Finding the shear strain between [001] and [010] that gives WMoSeS3 (Cm) the wanted mean nearest-neighbour distance

Question: at which shear strain between [001] and [010] does WMoSeS3 (Cm) reach a mean nearest-neighbour distance of 2.407 Å, to within 0.001 Å? The answer comes from r2SCAN+D3(BJ) calculations run in VASP 6.6.1. Runs exist for 0, +2.25, +4.5 and +6.75 % and for no other settings.

A first calculation at 0 % comes out at 2.419 Å. An extreme setting was tried first. The value there is too high. Only one direction is left open. Setting +4.5 % is run next. It yields 2.407 Å. This is close enough to the target of 2.407 Å, and the search ends after two runs.